The task: find the pressure that gives Fe8Co7Ni (P4/mmm) a lattice parameter c of 22.525 Å, within 0.020 Å. We use MACE-MPA-0 in MACE. Only the settings 0, 3, 6 and 9 GPa are available for a run, and the search stays within them.

Starting at 0 GPa, we find 22.852 Å. At this point the value is too high. The next run uses 3 GPa, because pressure usually shortens the lattice parameters, and it gives 22.733 Å. Drawing a straight line through the last two results, we expect the target at about 8.2 GPa. The closest setting we can use is 9 GPa, which yields 22.515 Å. That is close enough to the target of 22.525 Å, and the search ends here.

All runs from the steps above appear in the table below, in the sequence in which they take place.

| pressure (GPa) | c (Å) |
|---|---|
| 0 | 22.852 |
| 3 | 22.733 |
| 9 | 22.515 |